## Which biaxial strain in the (001) plane gives MnFe3Co2 (P4/mmm) the wanted volume per atom

To find the biaxial strain in the (001) plane at which the volume per atom of MnFe3Co2 (P4/mmm) is 11.23 Å³, within 0.01 Å³, I ran a series of calculations with PBE in VASP. Runs are possible only at -3, -2, -1 and 0 %, so that is the set of settings to choose from.

My starting point was 0 %, and the result there was 11.40 Å³. The value so far was too high, and since stretching a crystal usually gives it more volume, the next setting had to lie on the side that corrects this. I chose -1 %, which gave 11.31 Å³.

A straight line through the last two runs reaches the target at about -1.9 %, and the nearest setting available is -2 %, which gave 11.22 Å³. Since this lies within the tolerance, the search was complete after three runs.